Here the goal is a maximum zone-centre phonon frequency without LO shift of 936 cm⁻¹ for SiO2 (rutile), within 2 cm⁻¹, and the setting to vary is biaxial strain in the (100) plane. All runs use PBEsol in VASP. As for the grid, it covers -2, -1, 0, +1 and +2 % and nothing in between, since no other settings could be run.

Starting at 0 %, the result is 926 cm⁻¹. The result falls short, but one point can't tell which way to move. At −2 %, the second run gives 946 cm⁻¹.

Linearly, the last two runs point to about −1.0 %. I used −1 %, the nearest setting, and got 937 cm⁻¹. Close enough: the result is within tolerance, and three runs were needed in total.